# Strain along [11-20] under uniaxial stress needed for a given transverse strain in WO3 (P6/mmm)

Calculations with PET-MAD-S 1.6, run in UPET, were used to find the strain along [11-20] under uniaxial stress that brings the transverse strain of WO3 (P6/mmm) to -0.14 %, allowing a deviation of 0.03 %. For this question the available runs cover -2.4, -1.2, +1.2 and +2.4 % only.

The opening run is made at -2.4 % and comes out at 0.35 %. So far the result is too high. It is known that a crystal that is stretched in one direction usually shrinks across it, so +1.2 % is the natural next step, and it gives -0.16 %. With this the result falls inside the tolerance, so no further runs are needed. Exactly -0.14 % would correspond, by interpolation between the runs, to about +1.06 %.